**The biaxial strain in the (010) plane that gives Zn2SiGeP4 (Pc) a chosen density**

The task is to find a biaxial strain in the (010) plane for Zn2SiGeP4 (Pc). At that biaxial strain in the (010) plane, the density should be 3.66 g/cm³, within 0.01 g/cm³. Calculations with PBEsol in SIESTA answer this. The settings at which a calculation may be performed are restricted to 0, +1.2, +2.4 and +3.6 %.

The search begins at +3.6 %. There the value is 3.58 g/cm³. So far the result was too low. It is known that stretching a crystal usually lowers its density. That pointed to +2.4 % as the next setting. The run gave 3.64 g/cm³.

Progress, but not enough. The next run goes further, to +1.2 %. The result is 3.70 g/cm³. Here the search stops without success. The results for +1.2 % and +2.4 % lie on either side of 3.66 g/cm³. No setting sits between these two. Neither result falls within the tolerance. Of the two, +2.4 % is closer, giving 3.64 g/cm³. A linear estimate places the target near +2.0 %.